# Selecting from crystals that contain tin by band gap

In this example we search 14 crystals that contain tin for a band gap of 4.159 eV, allowing 0.200 eV, and we calculate the band gap of one candidate at a time with rSCAN in GPAW 26.7.0. Before these calculations were made, the crystal structures had been relaxed with a different method, r2SCAN. We already know the mean atomic mass of all the candidates, and it is given in the following table.

| candidate | structure | mean atomic mass (u) |
|---|---|---|
| Si3SnC2 | P321 | 37.83 |
| Si2Ge3Sn | Cm | 65.46 |
| In2Sn | antifluorite | 116.12 |
| Si2Ge2SnC | Cm | 55.36 |
| Si4GeSn | P3m1 | 50.61 |
| SiGe4Sn | P3m1 | 72.89 |
| KSnO3 | P4mm | 41.16 |
| Si2SnO6 | C222 | 30.10 |
| Li2SnN2 | P-3m1 | 32.12 |
| HfTiSn2O8 | Imm2 | 49.31 |
| CoAuSn2 | P-3m1 | 123.33 |
| ZnCuAgSnS4 | I-4 | 60.47 |
| Si2GeSnO8 | C2 | 31.29 |
| SnSb | CsCl type | 120.23 |

Among crystals that contain tin, a higher mean atomic mass has mostly gone together with a smaller band gap in earlier results. We use this trend to decide which candidate to try next.

For the first candidate, CoAuSn2, the band gap comes to 0.000 eV. Since the value is too low, the search turns to a lower mean atomic mass, choosing Li2SnN2 (32.12 u). It gives 2.532 eV. To raise the result, a candidate with a lower mean atomic mass is selected: Si2SnO6 (30.10 u), giving 3.991 eV. With this result inside the tolerance, we have found the crystal we were looking for.